For Au2AsPO8 (C2), we want the biaxial strain in the (001) plane at which its density equals 5.377 g/cm³ within 0.005 g/cm³. Runs with SevenNet-l3i5 in SevenNet 0.13.0 settle this. Only the settings 0, +0.5, +1 and +1.5 % were available for the calculations.

The first run, at +0.5 %, gives 5.437 g/cm³.

The value so far is too high. Since stretching a crystal usually lowers its density, the next setting should lie on the side that corrects this, so we try +1.5 %, which gives 5.376 g/cm³.

With this result inside the tolerance, we can stop the search.